Searching crystals of space group F-43m for a wanted longitudinal speed of sound

Among 11 crystals of space group F-43m, I'm looking for one whose longitudinal speed of sound comes to 6.0 km/s, within 0.1 km/s. Method: PBE in the unnamed plane-wave code, one candidate per run.

Here is the mean nearest-neighbour distance for each candidate, taken from earlier calculations.

```
candidate   mean nearest-neighbour distance (Å)
Na2CdGe                                    3.07
HfSiO4                                     1.68
Na2CdPb                                    3.25
CsLiMoO4                                   2.05
CoW2Si                                     2.63
BaNaTiBiO6                                 2.17
TiSiO4                                     1.66
Na2CdSi                                    3.02
MgScTlAg                                   3.02
CsLiWO4                                    2.06
MgZrTlAg                                   3.02
```

The choice leans on earlier results for crystals of space group F-43m, where a larger mean nearest-neighbour distance has mostly meant a lower longitudinal speed of sound.

1. The first run is for TiSiO4: 8.9 km/s.
2. Too high. Going to a larger mean nearest-neighbour distance, I picked CoW2Si (2.63 Å), which gives 4.8 km/s.
3. A straight line through the last two results puts the target at a mean nearest-neighbour distance of about 2.35 Å. Among the remaining candidates, BaNaTiBiO6 comes nearest, at 2.17 Å. It gives 6.0 km/s.

This crystal fits the target of 6.0 km/s. The search ends here.